**Tuning the formation energy of Ti2N2O (Cmc2_1) by share of Ti replaced by Ge**

Problem: for Ti2N2O (Cmc2_1), which share of Ti replaced by Ge brings the formation energy to -0.859 eV/atom within 0.060 eV/atom? Each trial is a PBEsol calculation in GPAW 26.7.0. The available settings are limited to 0, 25, 50, 75 and 100 %.

Run 1, at 25 %, gives -1.504 eV/atom. This is too low, and one run cannot show which way to go, so a second run is made at 50 %. It gives -1.191 eV/atom.

A linear estimate gives about 77 %. The nearest setting that can be run is 75 %. It gives -0.886 eV/atom. This lies within the tolerance, so the search ends after three runs.